The search covers 10 crystals that contain cadmium, with a target Debye temperature of 184.4 K and a tolerance of 5.0 K. Calculations are made with PET-OMAD-S in UPET, one candidate at a time.

For each candidate, the volume per atom from previous calculations is shown in the table below.

| candidate | volume per atom (Å³) |
|---|---|
| AlGaCdS4 (I-4) | 22.10 |
| CdSe (rock salt) | 22.31 |
| CdSnSe2 (R3m) | 28.43 |
| Cd2SiGeP4 (I-4) | 21.51 |
| Zn3Cd3HgSe7 (R3m) | 25.69 |
| LiCdBi (half-Heusler) | 26.15 |
| Mg3CdTe4 (Cm) | 33.57 |
| BeCdSeS (R3m) | 20.63 |
| Cd5Se4S (R3m) | 27.43 |
| Zn3BeCd3Se7 (R3m) | 23.96 |

Among crystals that contain cadmium, a larger volume per atom has mostly been found together with a lower Debye temperature in earlier calculations, and the search is guided accordingly.

For Zn3BeCd3Se7, the first candidate, the Debye temperature comes out as 233.1 K.

The result is too high. Cd5Se4S, whose volume per atom is larger at 27.43 Å³, follows and gives 182.5 K.

With two runs made in total, this crystal is identified as the one sought.